At which pressure does the mean nearest-neighbour distance of LiAl2Ni (Heusler) come to 2.5322 Å, within 0.0030 Å? Calculations with PBE in Quantum ESPRESSO answer this. Runs are available only at the following settings: 0, 2, 4 and 8 GPa.

The first calculation is done at 0 GPa and comes out at 2.5498 Å.
The value so far is too high. Since pressure usually brings the atoms closer together, the next setting to try is 4 GPa, and it gives 2.5188 Å.
Drawing a straight line through the last two results puts the target near 2.3 GPa. The closest setting on offer is 2 GPa, and it gives 2.5339 Å.
That falls within the tolerance, which completes the search in three runs.